Which of 13 crystals of four elements comes to an effective hole mass of 1.27 mₑ, give or take 0.07 mₑ? To find out, mBJ calculations in VASP are run for one candidate at a time. Before these calculations, each structure was relaxed with r2SCAN. For each candidate the band gap is already known from earlier calculations, and these values are collected in the following table.

| candidate | band gap (eV) |
|---|---|
| CsLiZnF4 (P4/mmm) | 6.8 |
| Sc2AlGa2N5 (C2/m) | 2.2 |
| Ca6Si2SO (C2/m) | 1.0 |
| MgZn3Cd2O6 (P1) | 2.3 |
| Li2La2Si3O10 (I4/mmm) | 3.8 |
| ZrHf2SnS8 (I-42m) | 1.6 |
| Ti2ZnGeO6 (R3) | 1.8 |
| Sc3Al2InN6 (Cm) | 2.1 |
| Si2SnPbO8 (Imm2) | 2.8 |
| Al3GaPN3 (Pm) | 1.4 |
| ScAu2BiO4 (P-3m1) | 2.0 |
| La4LuSc3O12 (P-1) | 4.2 |
| CdSi2SnO7 (C2) | 4.8 |

Within crystals of four elements, previous results suggest that a larger band gap usually comes with a larger effective hole mass, so the band gap serves as a guide.

The calculation for CsLiZnF4, the first candidate, yields an effective hole mass of 2.27 mₑ. The value is too high, which points to a smaller band gap. The next choice, CdSi2SnO7 at 4.8 eV, yields 1.92 mₑ. A straight line through the last two results puts the target at a band gap of about 1.1 eV. Of the candidates left, Ca6Si2SO comes nearest, at 1.0 eV, and gives 0.34 mₑ. The last two results, taken on a straight line, point to a band gap of about 3.2 eV, so Si2SnPbO8 is chosen, whose band gap of 2.8 eV is closest among those left. It gives 1.81 mₑ. A linear estimate through the previous two points places the target at a band gap near 2.1 eV. Of the untried candidates, Sc3Al2InN6 with 2.1 eV lies closest and comes out at 0.79 mₑ. By a linear estimate from the last two results, the target corresponds to a band gap near 2.4 eV. The closest remaining candidate is MgZn3Cd2O6 (2.3 eV), which yields 1.26 mₑ. The value is close enough to the target of 1.27 mₑ, so the search ends with this crystal.